In this part we want to find which of 14 films with (001) faces that contain nickel has a work function of 4.109 eV, within 0.050 eV. The work function is calculated for one candidate at a time with r2SCAN in VASP. Here are the mean nearest-neighbour distances of all the candidates, as found in earlier calculations.

```
candidate       crystal structure    film  mean nearest-neighbour distance (Å)
NiSi(001)                    Pnma  11.0 Å                                2.260
Mg4Ni3(001)                  C2/m   5.3 Å                                2.434
NiRuMo(001)                  C2/m   6.0 Å                                2.396
Ni3Sn2Bi2(001)               C2/m  10.5 Å                                2.571
CoNiB2(001)                P2_1/m  10.7 Å                                1.918
HfNi2Si(001)                 Pmma  18.1 Å                                2.412
TaNi3(001)                   Pmmn   4.5 Å                                2.447
Ni4Pd(001)                   C2/m  10.6 Å                                2.437
Ni3Se4(001)                  C2/m  15.8 Å                                2.347
TaNiB2(001)                  Pnma  12.2 Å                                1.988
NiRuSiGe(001)                P2_1   9.3 Å                                2.370
In2Ni3Sb2(001)               C2/m   9.9 Å                                2.520
Al5Ni(001)                   P2/m   6.6 Å                                2.648
NiP2(001)                    C2/c   7.3 Å                                2.175
```

Previous results for films with (001) faces that contain nickel suggest that the mean nearest-neighbour distance and the work function tend to move in opposite directions: a larger mean nearest-neighbour distance mostly means a smaller work function. We let this guide our choice.

We started with Ni3Se4(001), which gives 5.401 eV. This is too high, so next we tried a crystal with a larger mean nearest-neighbour distance: Al5Ni(001), whose mean nearest-neighbour distance is 2.648 Å. It gives 4.135 eV. So this is the crystal we were looking for.